Which share of C replaced by Ge gives C (diamond) a lattice parameter a of 5.678 Å, within 0.100 Å? Runs with PET-OMAD-S in UPET 0.3.1 are used to find it. Runs are available only at 0, 62.5, 87.5 and 100 %.

The first setting is 62.5 %. It gives 4.857 Å.

The value falls short of the target. With only one run the direction is unclear. At 87.5 %, the second run gives 5.395 Å.

The last step went the right way but not far enough. The next run is at 100 %. It gives 5.672 Å.

No further runs are needed. The tolerance is met.